The question addressed is at which share of O replaced by S the formation energy of SnO2 (Pbcn) reaches -1.6327 eV/atom, within 0.0700 eV/atom. This is answered by PBE calculations in the unnamed code. Runs are possible at 0, 37.5, 50, 87.5 and 100 % and at no other settings.

A first run was made at 100 %, giving -0.2077 eV/atom. Since the first run, at an extreme setting, gave a value that was too high, the settings on one side only are left. The next run is made with 50 %, giving -0.7186 eV/atom.

The direction of the last step was correct, but it did not go far enough. At 37.5 %, further on, -0.9108 eV/atom was obtained. Since the last step moved in the right direction but fell short, a run further on, at 0 %, was made and gave -1.5948 eV/atom. The value is accepted, since it falls within the tolerance of the target. The search ends after four runs.